We search 11 crystals of four elements for one with a band gap of 4.764 eV, within 0.200 eV, and calculate each candidate in turn with r2SCAN in VASP 6.6.1.

The table lists the mean atomic mass of each candidate, which is already known.

| candidate | mean atomic mass (u) |
|---|---|
| BaLi2Ta2O7 (I4/mmm) | 52.1 |
| La4Zr2SiO12 (R-3) | 50.4 |
| NaYBr2Cl2 (R3m) | 57.1 |
| Cd3Hg2Te4Se (I-4m2) | 132.8 |
| Ir3RuSi3Ge (R3) | 104.3 |
| Mg4Cd4Te5Se3 (Pm) | 88.9 |
| SiGeSnO6 (Cc) | 35.0 |
| MgZnGeSb2 (P-6m2) | 81.2 |
| Zr3SnPb2O9 (P-3m1) | 63.4 |
| WMoSi3Ge (Amm2) | 72.8 |
| Al2Ga6AsP7 (P3m1) | 47.8 |

Earlier results for crystals of four elements show that those with a higher mean atomic mass mostly have a smaller band gap. We use this to guide the choice. First comes NaYBr2Cl2, with a result of 4.328 eV. This is too low, so we move to a crystal with a lower mean atomic mass: La4Zr2SiO12, with 50.4 u. It gives 4.665 eV. This is the crystal we look for, and no further candidates are needed.